# Locating a crystal of required formation energy among crystals of space group Cm

A crystal is sought among 11 crystals of space group Cm whose formation energy lies within 0.070 eV/atom of -1.995 eV/atom. The candidates are calculated in turn with PBE+D3, run in CP2K.

Earlier calculations give the following values of volume per atom for the candidates.

```
candidate,volume per atom (Å³)
MgZn5O6,12.3
BaSr3Hg2Bi4,37.4
Al2InAs2P,24.0
In2AsP,27.5
Ga2BSbAs2,21.6
MgZn2Cd3O6,14.4
AlGa2InO6,11.4
Ga2InSbAs2,27.3
Al3AsP2,21.4
Ge7C,20.6
AlGaIn2O6,11.9
```

For crystals of space group Cm, earlier results indicate that a larger volume per atom mostly goes with a higher formation energy. The search uses this relation. The first candidate is Ge7C. Its formation energy comes out as 0.298 eV/atom. The result is above the target. The next candidate should have a smaller volume per atom, and AlGa2InO6 (volume per atom 11.4 Å³) gives -1.965 eV/atom. Since this value is within the tolerance of the target, the crystal is the one sought, found after two runs.